## Exercise: the biaxial strain in the (0001) plane that gives Si5Ge (P3m1) a chosen maximum zone-centre phonon frequency without LO shift

Exercise: at which biaxial strain in the (0001) plane does the maximum zone-centre phonon frequency without LO shift of Si5Ge (P3m1) reach 484.20 cm⁻¹, within 0.40 cm⁻¹? Calculations with PET-OMat-S in UPET answer this. We may compute the crystal at 0, +0.75, +1.5 and +2.25 % and at no other setting.

At 0 %, the first run gives 493.24 cm⁻¹. Too high already at the end setting: this leaves only the settings on one side. Trying +1.5 % next gives 486.39 cm⁻¹. A straight line through the last two runs reaches the target at about +1.98 %. The nearest available setting is +2.25 %, which gives 484.34 cm⁻¹. This matches 484.20 cm⁻¹ within the tolerance, which ends the search.